We look for the pressure that brings the volume per atom of Ta2Al3C4 (P6_3/mmc) to 10.849 Å³, allowing a tolerance of 0.020 Å³. The calculations use r2SCAN in VASP 6.6.1. Since calculations could be done at 0, 2.5, 5, 7.5 and 10 GPa only, the question must be answered among these values.

The first run, at 0 GPa, gives 11.140 Å³. At present the result is too high. We know that pressure lowers the volume per atom, and this points towards 5 GPa. That setting gives 10.906 Å³. Still short of the target, we push on to 7.5 GPa, where the result is 10.799 Å³. So the search ends without a match. Between 5 GPa and 7.5 GPa the result passes through 10.849 Å³, but neither setting lands within the tolerance. The nearer is 7.5 GPa (10.799 Å³). Interpolating linearly, the target would be met at about 6.3 GPa.